Calculations with Stillinger-Weber, run in LAMMPS, are used to find the pressure at which CdS (wurtzite) has a mean nearest-neighbour distance of 2.4873 Å to within 0.0040 Å. Only the following settings can be calculated: 0, 1.5, 3, 4.5 and 6 GPa.

A first run at 0 GPa yields 2.5266 Å. With the result too high and given that pressure usually brings the atoms closer together, the search moves to 3 GPa: 2.4881 Å. That meets the target of 2.4873 Å within the tolerance, and the search stops after two runs.